The task is to find, among 8 crystals that contain cadmium, a crystal whose band gap is 0.870 eV to within 0.080 eV. Each candidate is calculated in turn with RPBE, using SIESTA 5.4.2.

For every candidate the formation energy is known from earlier calculations, and the table below summarises these values.

```
candidate,structure,formation energy (eV/atom)
Rb2CdHgF6,Fm-3m,-2.471
Sc4ZnCdO8,F-43m,-2.819
Mg2ZnCd3Se5S,P3m1,-0.839
La2CdSn,Amm2,-0.533
MgCd3,P-6m2,-0.034
ZnBe2Cd3Se5S,P3m1,-0.549
Mg3Cd,P6_3/mmc,-0.083
Cd3CS,Pmmm,0.440
```

Among crystals that contain cadmium, earlier results show that the band gap is mostly smaller when the formation energy is higher, which gives us a sensible order in which to test the candidates.

We start with La2CdSn, whose band gap comes out as 0.000 eV. Too low. A crystal with a lower formation energy should bring us closer, so we try Mg2ZnCd3Se5S with -0.839 eV/atom, which gives 1.055 eV. From the last two results, a linear estimate gives a formation energy of roughly -0.785 eV/atom. Among the candidates left, ZnBe2Cd3Se5S is nearest with -0.549 eV/atom. The result is 0.814 eV. This crystal is therefore the one we were looking for, and the search ends here.